### Tuning the volume per atom of WSi2 (P6_222) through the strain along [0001] under uniaxial stress

To see where the volume per atom of WSi2 (P6_222) comes to 13.67 Å³ within 0.01 Å³, I varied the strain along [0001] under uniaxial stress and calculated each case with vdW-DF3-opt1 in Quantum ESPRESSO. Of all the settings, only -1, 0, +1 and +2 % are open to me for runs.

I started at +1 % and got 13.60 Å³.

The value so far was too low. Since stretching a crystal usually gives it more volume, I knew which side to go to, and the next run at +2 % gave 13.67 Å³.

That falls within the tolerance, so I did not need further runs. It took two runs in all.